Finding the right biaxial strain in the (100) plane for a chosen in-plane stress in Ga3InN4 (Cm)

At what biaxial strain in the (100) plane does the in-plane stress of Ga3InN4 (Cm) reach 1.18 GPa, to within 0.20 GPa? Calculations with CHGNet 0.3.0 in the chgnet package answer the question. The calculations can only be run at a fixed set of settings, however: -1, -0.5, +0.5 and +1 %.

At −0.5 %, the starting point, the result is −1.18 GPa. At this point the value is too low. It is well established that more stretching needs more tensile stress, so +0.5 % is the sensible next step. It gives 1.19 GPa. That is within the tolerance, so the search stops here.